For CsPbBr3 (Pnma), we need the share of Br replaced by I at which its density comes to 4.870 g/cm³ within 0.003 g/cm³. We find it with HSE06 runs in VASP 6.6.1. Runs can only be done at 0, 33.3, 50, 75 and 100 %.

First, at 100 %: 5.038 g/cm³.

Starting from an extreme setting left just one direction open once the first value proved too high. Next in line is 50 %, which yields 4.912 g/cm³.

A straight line through the last two runs reaches the target at about 33 %. The nearest available setting is 33.3 %, which gives 4.878 g/cm³.

The direction was right, so we push on to 0 %, which gives 4.871 g/cm³.

That is close enough to the target of 4.870 g/cm³, and the search stops here.